**Which biaxial strain in the (001) plane brings GeNi2O4 (spinel) to the wanted volume per atom?**

This report tracks a search: we vary the biaxial strain in the (001) plane for GeNi2O4 (spinel) until its volume per atom reaches 10.27 Å³ within 0.01 Å³, calculating with CHGNet 0.3.0 in the chgnet package. At present the workflow accepts just the settings -0.75, 0, +0.75 and +1.5 %.

Our first run uses +1.5 % and returns 10.46 Å³. The current value is too high, and stretching a crystal usually gives it more volume. The next run therefore uses +0.75 % and returns 10.39 Å³. A linear estimate from the last two runs puts the target near -0.54 %. We run the nearest available setting, -0.75 %, and get 10.27 Å³. That meets the tolerance, and the search for 10.27 Å³ ends here.